**Searching crystals that contain tantalum for a given maximum zone-centre phonon frequency without LO shift**

The aim is to find, among 15 crystals that contain tantalum, a crystal with a maximum zone-centre phonon frequency without LO shift of 695.3 cm⁻¹ within 20.0 cm⁻¹. Candidates are calculated one after another with PET-OMat-S in UPET. The candidates and their known values of the mean atomic mass are given below.

```
candidate	structure	mean atomic mass (u)
Ti2TaSiC4	P3m1	44.1
TaRu3	Cu3Au type	121.0
TaFePb2O6	C2/m	74.7
ZrTa2Co8Ir	Cm	93.1
TaReW2	F-43m	183.7
TaMnN2	P-6m2	66.0
ZrTa4C5	C2/m	87.5
Li2TaSbO6	R3	41.3
TaMo7N8	P3m1	60.3
TaNbW2	Cmm2	160.4
TaNb5C5	Cm	64.1
TaCo3Cu2	Cm	80.8
TaCr3CN3	P3m1	48.9
Ta3Cr3Ga2	Pmm2	104.8
Ta2Nb3C5	P-6m2	70.1
```

For crystals that contain tantalum, earlier results suggest that the mean atomic mass and the maximum zone-centre phonon frequency without LO shift tend to move in opposite directions. Candidates with a higher mean atomic mass are therefore expected to have a lower maximum zone-centre phonon frequency without LO shift.

We start with TaReW2, which gives 181.9 cm⁻¹. The result lies below the target. The next candidate therefore has a lower mean atomic mass: ZrTa2Co8Ir, at 93.1 u, which gives 265.8 cm⁻¹. Too low. A lower mean atomic mass should help, so Li2TaSbO6 (41.3 u) comes next and yields 830.5 cm⁻¹. A linear estimate from the last two results places the target near a mean atomic mass of 53.7 u. The closest remaining candidate is TaCr3CN3 (48.9 u), which yields 702.8 cm⁻¹. With this result, the search has found its crystal after four runs.